We looked for the pressure that brings the lattice parameter c of HfTi2GeO8 (P422) to 4.7629 Å, with a tolerance of 0.0060 Å, using PBE in VASP 6.6.1. Our choice was restricted to the settings we could actually run, which were 0, 5, 10, 15 and 20 GPa.

We started at 5 GPa and got 4.8400 Å.

So far the value is too high. We know that pressure usually shortens the lattice parameters, so the next step was 10 GPa, which gave 4.8114 Å.

The linear estimate from the last two runs is about 18.5 GPa. We used 20 GPa, the nearest available setting, which gives 4.7605 Å.

With 4.7605 Å at 20 GPa, the target is met. Altogether this took three runs.